We search 10 crystals of space group Amm2 for one with a formation energy of −0.5633 eV/atom, within 0.0900 eV/atom, and calculate the formation energy with r2SCAN in the unnamed plane-wave code for one candidate at a time.

The table shows the mean nearest-neighbour distance of every candidate, taken from earlier calculations.

| candidate | mean nearest-neighbour distance (Å) |
|---|---|
| Y3BiSe2O4 | 2.43 |
| Hf2TiNbN2 | 2.13 |
| AlWSe3S | 2.39 |
| CaTi2PbSeO5 | 2.02 |
| ZrTi2VN2 | 2.06 |
| Sr4Ga2PN | 2.78 |
| CaTi2PbTeO5 | 2.04 |
| CaTi2PbSO5 | 2.01 |
| Sc6AlGa3N10 | 2.14 |
| Zr2HfGeO8 | 1.95 |

The search relies on earlier results for crystals of space group Amm2, in which a larger mean nearest-neighbour distance mostly comes with a higher formation energy.

1. First we calculate Zr2HfGeO8 and obtain −3.1225 eV/atom.
2. Too low. We therefore turn to Y3BiSe2O4, whose mean nearest-neighbour distance is larger at 2.43 Å, and obtain −2.8013 eV/atom.
3. The last value lies below the target, so the next candidate needs a larger mean nearest-neighbour distance. We choose Sr4Ga2PN (2.78 Å), which gives −0.5906 eV/atom.

With this result the crystal matches −0.5633 eV/atom, and the search stops after three runs.